Using MS2 in GPAW, we calculate the band gap of 10 crystals that contain phosphorus one by one until a value of 1.923 eV, within 0.050 eV, turns up. The geometries were taken from an earlier relaxation with PBEsol. The mean atomic mass of each candidate is already known and listed below:

```
candidate   structure  mean atomic mass (u)
AlGa2P3            Cc                 43.23
In3SbP2          P3m1                 88.03
GaIn2P3         I-4m2                 65.38
Ga4SbAs2P          Cm                 72.68
Al4SbAs2P          Cm                 51.31
Ga3As2P          P3m1                 65.00
TaNbP2           Imm2                 83.95
AlGaSbP           R3m                 62.36
Ba2Hf2P3I3      P-6m2                110.53
AlInSbP          P3m1                 73.63
```

Among crystals that contain phosphorus, a higher mean atomic mass has mostly gone with a smaller band gap in earlier results, and this guides which candidate we try. The calculation for In3SbP2, our first candidate, gives a band gap of 0.000 eV. Because the result is too low, AlGa2P3 is calculated next. Its mean atomic mass of 43.23 u is lower, and it yields 1.925 eV. This crystal meets the target, and the search ends after two runs.